Setting the density of Al2GaIn9Te3Se9 (P31m): a search over biaxial strain in the (0001) plane

The question is which biaxial strain in the (0001) plane brings the density of Al2GaIn9Te3Se9 (P31m) to 5.06 g/cm³, within 0.01 g/cm³. Calculations with MACE-MPA-0+D3(BJ) in MACE 0.3.16 answer it. The available settings are limited to -1, 0, +1 and +2 %.

Run 1 at 0 % yields 5.13 g/cm³. The last result was too high. Given that stretching a crystal usually lowers its density, +1 % is chosen next. It yields 5.06 g/cm³. This meets the target of 5.06 g/cm³ within tolerance, so no further runs are needed.